For WMoSiC (P3m1), we are looking for the biaxial strain in the (0001) plane that gives a strain normal to the plane of -1.290 % within 0.200 %. Each run is a PET-MAD-S 1.6 calculation in UPET. The available settings are -2, -1, +1 and +2 %, and nothing in between can be run.

The first run, at -1 %, gives 0.847 %.

So far the result is too high. Since a crystal that is stretched in a plane usually gets thinner across it, we moved to +1 % next, and that gave -1.306 %.

This meets the target of -1.290 % within the tolerance, and the search is finished.